The goal is a crystal with a longitudinal speed of sound of 3.2 km/s, within 0.1 km/s, from a pool of 15 crystals of space group P2/m. Calculations with PET-OMat-S, run in UPET 0.3.1, check the candidates one by one. Earlier calculations give the mean nearest-neighbour distance of each candidate, as listed below.

```
candidate    mean nearest-neighbour distance (Å)
ScInN2                                    2.2806
W2Si3Ge                                   2.6082
CaGa2C2                                   2.1175
TiTa2VO8                                  1.9730
CrMoAs4                                   2.5127
CrMo3N4                                   2.1169
Co4NiCu2Ru                                2.5170
BaCaMg4Bi4                                3.0549
TaW7                                      2.7543
CoNiIrRuSi8                               2.3572
AgW3                                      2.7012
Sr3Mg3N4                                  2.2032
FeNiPd2                                   2.6125
HfTiN2                                    2.1686
NbWMo2                                    2.7602
```

Earlier results for crystals of space group P2/m show that those with a larger mean nearest-neighbour distance mostly have a lower longitudinal speed of sound. This guides the choice of the next candidate. For TaW7, the first candidate, the result is 4.9 km/s. The result lies above the target. We move to a crystal with a larger mean nearest-neighbour distance, BaCaMg4Bi4 (3.0549 Å), and get 3.2 km/s. The value lies within the tolerance, which makes this crystal the answer to the search.